Which of 10 crystals of space group P3m1 has a minimum direct gap of 0.58 eV, within 0.10 eV? We calculate the minimum direct gap one candidate at a time with LDA in CP2K. The crystal structures come from an earlier relaxation with r2SCAN.

The following table gives the known mean atomic mass for each candidate.

```
candidate  mean atomic mass (u)
ScAl5N6                      22
TiSi3C4                      23
Zn7CdO8                      44
GeC5                         22
ScGa5N6                      40
MgZn5O6                      37
SiC                          20
AgGaS2                       60
Zn3Te2Se                     88
ScIn5N6                      59
```

The choice follows a trend from earlier results for crystals of space group P3m1: where the mean atomic mass is higher, the minimum direct gap is mostly smaller.

Our first calculation, for GeC5, yields a minimum direct gap of 2.80 eV.

The last value lies above the target, so the next candidate needs a higher mean atomic mass. We choose AgGaS2 (60 u), which gives 0.90 eV.

We are above the target and move to a higher mean atomic mass: Zn3Te2Se, at 88 u, yields 0.51 eV.

The result identifies this crystal as the one sought, which completes the search.